Our task is to find, among 14 crystals that contain indium, a crystal whose Young's modulus is 42.26 GPa, within 6.00 GPa. Each candidate is calculated in turn with SevenNet-l3i5, using SevenNet.

For each candidate, the table lists the mean nearest-neighbour distance from earlier calculations.

```
candidate            structure  mean nearest-neighbour distance (Å)
AlInO3                     R32                                 1.99
Al2In4As3N3               P3m1                                 2.31
TiIn3N4                  Pm-3m                                 2.30
Al5InSb2As4               C222                                 2.56
Zn2Al2GaInO8              C2/m                                 1.97
In4AsP3                  P-43m                                 2.60
ScZn4InO7             P6_3/mmc                                 2.01
NaInSnO4                Pmc2_1                                 2.14
Sc3InO6                     Cm                                 2.06
Nb6InSn                   Pm-3                                 2.71
AlInCdO4                   R3m                                 2.02
ScInO3        cubic perovskite                                 2.20
Li4In2SnPb                R-3m                                 2.95
AlInCu2S4                P-3m1                                 2.24
```

Among crystals that contain indium, a larger mean nearest-neighbour distance has mostly gone together with a lower Young's modulus in earlier results, and this guides our choice.

Our first candidate, ScZn4InO7, has a Young's modulus of 126.12 GPa. Since we are above the target, we choose a crystal with a larger mean nearest-neighbour distance. Al2In4As3N3, at 2.31 Å, gives 47.85 GPa. This value is within the tolerance, so this crystal is the one we wanted.